The aim is to identify, among 14 crystals that contain germanium, a crystal whose mean nearest-neighbour distance is 2.1557 Å within 0.0300 Å. Candidates are calculated sequentially with HSE06, using VASP 6.6.1.

The table below gives the known mean atomic mass of every candidate.

```
candidate             structure  mean atomic mass (u)
MgGeP2                    I-42d                 39.72
MgCu2GeSe4                  I-4                 67.49
Si7Ge                      R-3m                 33.65
Nb2Co2SiGe                P-4m2                 67.40
MgGeBi2                   I-42d                128.72
Si3Ge3N8                     C2                 29.59
ZnGeAs2                   I-42d                 71.96
GeO2                     P3_121                 34.88
Zn4Ge2SnPbAs8                C2                 83.25
SiGeSn2O8                 I-4m2                 38.84
Ca6GeO8                   Fm-3m                 29.41
GeS2                     P3_121                 45.58
GeSnO3         cubic perovskite                 47.87
MgGeAs2                   I-42d                 61.69
```

Earlier results show that for crystals that contain germanium the mean nearest-neighbour distance is mostly larger when the mean atomic mass is higher. The choice of candidates follows this trend. Starting with Nb2Co2SiGe, the calculated mean nearest-neighbour distance is 2.4189 Å. With the value too high, the next choice is GeSnO3, whose mean atomic mass of 47.87 u is lower. The calculation gives 2.1675 Å. The result agrees with the target of 2.1557 Å within the tolerance, and this crystal is therefore the one that was sought.